This section describes a search for the strain along [100] under uniaxial stress that brings the maximum atomic spin moment of TiAl4Ag2Mo (P4/mmm) to 0.91 μB, with a tolerance of 0.01 μB. All runs use PBEsol in VASP 6.6.1. No setting other than -1, -0.5, 0, +0.5 and +1 % can be used in a run.

Starting at 0 %, the first result is 0.93 μB.
With the value too high and the direction unknown, the next run is placed at -0.5 %, where 0.91 μB is found.
The search therefore ends, the target of 0.91 μB having been reached within the tolerance after two runs.